### Ga5Sb3As2 (R3m): which strain along [0001] under uniaxial stress gave the uniaxial stress we were after

What we set out to find was the strain along [0001] under uniaxial stress that brought the uniaxial stress of Ga5Sb3As2 (R3m) to -3.6 GPa within 0.3 GPa, using r2SCAN+D3(BJ) calculations in VASP. Only the settings -3, -1.5, +1.5 and +3 % are admissible for the calculations.

Our first try was at +3 %, which came out at 3.3 GPa.

At this point the value was too high. We knew that more stretching needs more tensile stress, so we moved to -1.5 %, which gave -1.8 GPa.

Joining the last two results with a straight line pointed to about -3.1 % for the target. The run at -3 %, the nearest available setting, gave -3.5 GPa.

That was within the tolerance, so we stopped there.